The ionisation energy of LiGaSe2 (R3m) should come to 5.83 eV, within 0.03 eV. I searched for the thickness of a film with (11-20) faces that does this, using PBE in VASP 6.6.1. Keep in mind that the settings are limited to 4.1, 6.1, 8.1 and 10.1 Å.

First I tried 4.1 Å. The result was 6.27 eV. The first run used a setting at one end of the range, and its value was too high. So only settings on one side are left. Next I tried 8.1 Å. It gives 5.75 eV. The target lies between the results at 4.1 Å and 8.1 Å. So I tried 6.1 Å, which lies between them. It gave 5.83 eV. This lies within the tolerance of the target. The search took three runs.

All runs are in the table below, first to last.

```
thickness (Å)  ionisation energy (eV)
4.1                              6.27
8.1                              5.75
6.1                              5.83
```